Adjusting strain along [001] under uniaxial stress to reach a target transverse strain for YZn (CsCl type)

Using r2SCAN in the unnamed plane-wave code, I search for the strain along [001] under uniaxial stress that gives YZn (CsCl type) a transverse strain of 0.76 %, with a tolerance of 0.10 %. Runs are possible at -3, -1.5, +1.5 and +3 %, and at no settings outside this list.

Starting at -1.5 %, I get 0.51 %.

The value so far is too low. Since a crystal that is stretched in one direction usually shrinks across it, I moved to -3 %, which gave 1.02 %.

The search ends without a match. The target of 0.76 % lies between the results for -3 % and -1.5 %, two neighbouring settings, but neither result is within the tolerance. The closest is -1.5 %, with 0.51 %. A straight line between the two results reaches the target at about -2.2 %.